Screening of crystals of space group C2 for a target volume per atom

We sought, among 10 crystals of space group C2, a crystal with a volume per atom of 13.4 Å³, within 0.1 Å³. The volume per atom was calculated for one candidate at a time with PBE+U in VASP. The candidates and their known mean atomic mass are as follows.

\begin{tabular}{lr}
\hline
candidate & mean atomic mass (u) \\
\hline
NaVAs2O7 & 31 \\
LiFeSb2O7 & 38 \\
Li5VSi2O8 & 17 \\
LiSmCrO4 & 39 \\
Cr2Cd3Si4O14 & 34 \\
Sr3Nb2CoO9 & 43 \\
Li4MnTeO6 & 26 \\
ZrZnNiO4 & 40 \\
Mn5MoO8 & 36 \\
NaMgCoF6 & 24 \\
\hline
\end{tabular}

Previous results for crystals of space group C2 show a general tendency for the volume per atom to be larger when the mean atomic mass is higher, and candidates were chosen with this in mind.

We began with Cr2Cd3Si4O14, obtaining a volume per atom of 11.9 Å³. This is too low, so a crystal with a higher mean atomic mass was chosen next: Sr3Nb2CoO9, with a mean atomic mass of 43 u. It gives 13.4 Å³. This crystal is therefore the one sought, and the search ends here.